Density of NbAlO4 (Pnc2) as a function of biaxial strain in the (100) plane

For NbAlO4 (Pnc2), we look for the biaxial strain in the (100) plane at which the density equals 4.961 g/cm³ within a tolerance of 0.010 g/cm³. The answer is found by running MACE-MPA-0 calculations in MACE 0.3.16 at several settings. Runs can be carried out at -2.25, -1.5, -0.75 and 0 % and at no other settings.

A first calculation at 0 % returns 4.842 g/cm³. The value so far was too low, and since stretching a crystal usually lowers its density, the search moved to -1.5 %, which gave 4.942 g/cm³. The previous step was in the right direction but too small. A run further on, at -2.25 %, returns 4.995 g/cm³. Between the neighbouring settings -2.25 % and -1.5 % the result passes the target of 4.961 g/cm³, but neither of them lands within the tolerance, and no setting satisfies the search. The nearest result belongs to -1.5 %, with 4.942 g/cm³. Interpolating linearly between the two gives an estimate of about -1.77 %.